## Which pressure gives WMo3S8 (Pmm2) the wanted band gap

I looked for the pressure that brings the band gap of WMo3S8 (Pmm2) to 0.67 eV, within 0.01 eV, using PBE+D3(BJ) in VASP 6.6.1 and trying one setting after another. Bear in mind that the calculations can be set up at 0, 1.5, 3 and 4.5 GPa and at no other settings.

At 4.5 GPa, the first calculation came out at 0.51 eV.

With the first run at the very end of the range and its value too low, there was just one direction left to go. 1.5 GPa came next and gave 0.67 eV.

Since this lies within the tolerance, the search was complete after two runs.